At which biaxial strain in the (001) plane does the in-plane stress of SiGe2SnO8 (C2/m) come to −2.82 GPa, give or take 0.50 GPa? We answer this with rigid-ion Morse runs in LAMMPS. The available settings are limited to -1, -0.5, +0.5 and +1 %, and the answer must be sought among these.

At +1 % the first run comes out at 4.71 GPa. The value so far is too high. Since more stretching needs more tensile stress, the next run uses +0.5 %, which gives 2.40 GPa. Drawing a straight line through the last two points puts the target near −0.63 %. So next is −0.5 %: −2.48 GPa. That matches −2.82 GPa within the tolerance. Search finished.